This section describes a search for the share of Se replaced by S that brings the effective electron mass of Ga2Se5 (C2/m) to 0.293 mₑ, within a tolerance of 0.001 mₑ. All runs used rVV10 in the unnamed plane-wave code. The setting can take only the values 0, 40, 60, 80 and 100 %, and no other values were available for the calculations.

Starting at 0 %, we obtain 0.174 mₑ. Because the first run was made at an extreme setting and its value came out too low, the search can move in one direction only. With 60 %, the result is 0.204 mₑ. Moving in the same direction, but further, to 80 %, gives 0.293 mₑ. This value is close enough to the target of 0.293 mₑ, and no further runs are needed.